A search of crystals of space group Imm2 that contain oxygen by mean nearest-neighbour distance

There are 13 crystals of space group Imm2 that contain oxygen to choose from. The target is a mean nearest-neighbour distance of 1.750 Å, with a tolerance of 0.040 Å. The candidates are calculated one after another with PBE+D3(BJ) in CP2K 2026.2. The following table gives the mean atomic mass of each candidate, which is already known.

```
candidate   mean atomic mass (u)
Na2In2SeO3                  50.3
Na2Bi2SeO3                  73.9
NaPO2                       21.5
Na3PN2O6                    18.7
Zn3SO2                      43.4
Ge2N2O                      37.9
NaNO2                       17.2
CsRbO2                      62.6
Ca6SiGeO2                   37.3
Na2LiN3O6                   15.9
SiGeSn2O8                   38.8
Na2La2SeO3                  56.3
LiNO2                       13.2
```

We use a trend to guide the search. For crystals of space group Imm2 that contain oxygen, earlier results link a higher mean atomic mass to a larger mean nearest-neighbour distance in most cases.

1. The search begins with CsRbO2. Its mean nearest-neighbour distance is 2.212 Å.
2. This result is too high. So the next candidate should have a lower mean atomic mass. I chose Ca6SiGeO2, with a mean atomic mass of 37.3 u. It gives 2.499 Å.
3. The result for Ca6SiGeO2 is further from the target than before. The rule of thumb predicted the opposite. So the mean atomic mass does not explain everything. The search continues from here. Since the value is too high, the search moves to a lower mean atomic mass. The next candidate is LiNO2, with 13.2 u. It gives 1.515 Å.
4. From the last two results, a straight line points to a mean atomic mass near 19.0 u. Among those left, Na3PN2O6 has the closest value, 18.7 u. The calculation gives 1.622 Å.
5. I drew a straight line through the last two results. It meets the target at a mean atomic mass of roughly 25.3 u. NaPO2 is nearest to this, with 21.5 u, and gives 1.774 Å.

The result lies within the tolerance. This crystal is the answer, found after five runs.